The in-plane stress of Ge6Te3Se2S (C2) as a function of biaxial strain in the (001) plane, with a search for a target value

Here I determine, with MACE-MPA-0 calculations in MACE, the biaxial strain in the (001) plane at which Ge6Te3Se2S (C2) has an in-plane stress of 0.24 GPa within 0.04 GPa. I can give results for -1, -0.5, +0.5 and +1 % only, since these are the settings at which runs are possible.

At −0.5 %, the first result is −0.21 GPa.
Because more stretching needs more tensile stress and the current value is too low, the next setting to try is +0.5 %. It gives 0.21 GPa.
It meets the target of 0.24 GPa within the tolerance, so I made no further runs.